### Screening of crystals that contain sulfur for a wanted maximum zone-centre phonon frequency without LO shift

To identify which of 15 crystals that contain sulfur reaches a maximum zone-centre phonon frequency without LO shift of 448.2 cm⁻¹, within 7.0 cm⁻¹, the candidates are calculated in turn with PET-OMat-S+D3(BJ) in UPET 0.3.1.

For each candidate, the volume per atom from earlier calculations is shown in the table.

```
candidate           volume per atom (Å³)
V2Sn2SeS7 (P3m1)                  20.101
BiSbS2I2 (Pmn2_1)                 29.337
Sn3SeS5 (R3)                      23.177
In4Se3S (Cm)                      28.513
ZnAgPS4 (I-4)                     21.459
ZrHfSeS3 (Cm)                     22.450
Ga4TeSeS2 (P3m1)                  24.119
WMo3Se2S6 (Cm)                    18.069
HfSeS (P3m1)                      22.950
GeSn3Se6S2 (P-3m1)                23.985
Ga2Sb2Te3S3 (Cm)                  27.233
Hg7Se2S5 (R3m)                    26.916
Mg6Te2Se3S (P3m1)                 27.407
HfSn3Se4S4 (Pm)                   24.055
ZrTiSe2S2 (P3m1)                  21.337
```

It is known from earlier results for crystals that contain sulfur that the maximum zone-centre phonon frequency without LO shift is mostly lower when the volume per atom is larger. The search is directed accordingly.

BiSbS2I2 is calculated first and yields 310.2 cm⁻¹.

Too low a value is obtained, so the search moves to a smaller volume per atom. For ZrHfSeS3, with 22.450 Å³, the result is 317.5 cm⁻¹.

The value lies below the target. The next candidate, WMo3Se2S6, has a smaller volume per atom (18.069 Å³) and yields 447.1 cm⁻¹.

The target value of 448.2 cm⁻¹ is reached with this crystal, after three runs in total.